**Screening crystals that contain aluminium for a given minimum direct gap**

Among 11 crystals that contain aluminium, which reaches a minimum direct gap of 2.621 eV to within 0.100 eV? Calculations with VASP at the r2SCAN level, one crystal at a time, decide it. Each candidate with its known mean atomic mass:

| candidate | structure | mean atomic mass (u) |
|---|---|---|
| AlIn2Sb2As | I-4m2 | 96 |
| YAl3O6 | C2/m | 27 |
| Al2GaInN4 | I-4 | 37 |
| LaAlInN3 | P3m1 | 54 |
| CsRbAl2Cl6 | F-43m | 49 |
| Al3InAs2P2 | P-4m2 | 51 |
| Al4SbAs2P | I-4 | 51 |
| Al3Ga2In2As7 | I-4m2 | 70 |
| La2YAl3O9 | P-3m1 | 39 |
| YAlN2 | C2/m | 36 |
| AlGaIn3As5 | R3m | 82 |

Earlier results for crystals that contain aluminium show that those with a higher mean atomic mass mostly have a smaller minimum direct gap, which guides the choice. First up is Al3Ga2In2As7: 1.236 eV. Below the target, hence Al3InAs2P2 next, whose mean atomic mass of 51 u is lower. Result: 1.653 eV. Too low. Next is Al2GaInN4, with the lower mean atomic mass of 37 u, giving 2.579 eV. The target, 2.621 eV, is met within tolerance, so the search ends with this crystal after three runs.